This section concerns the pressure needed for the mean nearest-neighbour distance of In4SiO8 (C2/m) to reach 1.960 Å, within a tolerance of 0.002 Å. I ran PBEsol calculations in VASP 6.6.1 at successive settings. Calculations can be carried out only at the following settings: 0, 4, 8, 12 and 16 GPa.

My first run used 8 GPa and gave a value of 1.946 Å. It is known that pressure usually brings the atoms closer together. As my value so far was too low, I moved to 4 GPa, where the calculation gave 1.956 Å. The value moved toward the target without reaching it. I therefore continued to 0 GPa and obtained 1.967 Å. For the adjacent settings 0 GPa and 4 GPa, the results enclose 1.960 Å but remain outside the tolerance. I found the closest agreement for 4 GPa, with 1.956 Å. Linear interpolation between 0 GPa and 4 GPa suggests that the target corresponds to about 2.5 GPa.